The goal is to find the strain along [111] under uniaxial stress at which the volume per atom of AlB3P4 (P-43m) comes to 13.83 Å³, give or take 0.01 Å³. The tool for this is PBEsol, run in VASP. The calculations could be run only at 0, +0.5, +1 and +1.5 %.

The first run, at 0 %, gives 13.68 Å³. A known effect guides the next step: stretching a crystal usually gives it more volume. The value so far is too low. So the search moves to +0.5 %. That run gives 13.73 Å³.

By a linear estimate, the target lies near +1.50 %. The next run uses the closest setting, +1.5 %. It returns 13.83 Å³. That is within the tolerance, so the search ends here.